We want to find the biaxial strain in the (010) plane at which the band gap of ScAl2GaN4 (Cm) reaches 2.661 eV, within 0.020 eV. To answer this, we run calculations with PBE in VASP. The calculations are possible at 0, +0.8, +1.6 and +2.4 % and at no other setting.

We start at 0 % and obtain 2.912 eV. I start at one end of the range, and the result is too high. This leaves settings on one side only. With +1.6 %, the value becomes 2.668 eV. This lies within the tolerance of the target, so the search ends after two runs.